Dependence of the work function of ScAuGe (P6_3mc) on thickness of a film with (10-10) faces

The thickness of a film with (10-10) faces at which the work function of ScAuGe (P6_3mc) reaches 4.86 eV, within 0.01 eV, is determined from r2SCAN calculations performed with VASP. The crystal structures were not relaxed in these calculations but taken from a prior relaxation with PBEsol. The accessible settings were limited to 3.7, 7.5, 11.2 and 14.9 Å, and no intermediate values were considered.

An initial run at 3.7 Å yields 4.53 eV. The value from the first run at an extreme setting was found to be too low, which left settings on one side only. 7.5 Å was taken next and gave 4.80 eV. The last step went in the right direction but not far enough, so 11.2 Å is tried next, giving 4.86 eV. The target of 4.86 eV is thus met at 11.2 Å, with 4.86 eV, after three runs.